# Finding the strain along [001] under uniaxial stress at which TeO2 (P4_12_12) reaches a target volume per atom

Here is how I found the strain along [001] under uniaxial stress at which TeO2 (P4_12_12) has a volume per atom of 14.509 Å³, to within 0.020 Å³. All runs were done with PBEsol in VASP. I should add that I can only run the calculations at -2, -1, 0, +1 and +2 % and at nothing in between.

To begin with I tried 0 %, which gave 14.422 Å³.

The value so far was too low, and since stretching a crystal usually gives it more volume, the next setting had to lie on the side that corrects this. I chose +1 %, which gave 14.510 Å³.

Since this lies within the tolerance, the search was complete after two runs.